The question is which of 8 crystals that contain antimony has a band gap of 0.41 eV, within 0.07 eV. The band gap is calculated for one candidate at a time with B3LYP in PySCF. The geometries used here come from an earlier relaxation with PBEsol. For all candidates the mean atomic mass is known in advance, as shown in the following table.

```
candidate,structure,mean atomic mass (u)
Al4Sb3P,P-43m,63.02
AlSb,wurtzite,74.37
BSb,zinc blende,66.28
SnSb2Te4,I-4m2,124.66
InSb,wurtzite,118.29
GaSb,wurtzite,95.74
AlGaIn2Sb4,P-42m,101.67
B4Sb3P,P-43m,54.94
```

The choice of candidates is guided by earlier results for crystals that contain antimony, in which a higher mean atomic mass has mostly gone together with a smaller band gap. Starting with AlGaIn2Sb4, the calculation gives 1.16 eV. That is too high, so the next candidate should have a mean atomic mass that is higher: SnSb2Te4, with 124.66 u. It gives 0.00 eV. A linear estimate from the last two results points to a mean atomic mass of roughly 116.53 u. The nearest remaining crystal is InSb (118.29 u), and its result is 0.41 eV. This is the crystal we were looking for, so the search stops here.